Exercise: screening crystals of space group Pmm2 that contain tin for a chosen Fermi velocity

In this exercise I search 9 crystals of space group Pmm2 that contain tin for a Fermi velocity of 10.80 ×10⁵ m/s, within 0.20 ×10⁵ m/s, calculating one candidate at a time with PBEsol in GPAW 26.7.0. From earlier calculations I already know the mean nearest-neighbour distance of every candidate:

| candidate | mean nearest-neighbour distance (Å) |
|---|---|
| NbSiSnC | 2.133 |
| ZrSiSnC | 2.173 |
| GeSnPbC | 2.348 |
| TiGeSnC | 2.199 |
| ZrGeSnC | 2.284 |
| Ge2SnAs | 2.756 |
| MoSnPbC | 2.289 |
| GaGe2Sn | 2.757 |
| ZrMoSnC | 2.244 |

To pick candidates, I rely on what earlier results show for crystals of space group Pmm2 that contain tin: those with a larger mean nearest-neighbour distance mostly have a higher Fermi velocity. The first candidate is GeSnPbC, and its Fermi velocity comes out as 6.52 ×10⁵ m/s. Since the value is too low, I move to Ge2SnAs, whose mean nearest-neighbour distance is larger at 2.756 Å. The result is 9.61 ×10⁵ m/s. The result is below the target. I therefore choose GaGe2Sn, with a larger mean nearest-neighbour distance of 2.757 Å, and get 10.69 ×10⁵ m/s. So this crystal is the one I wanted, and I stop here.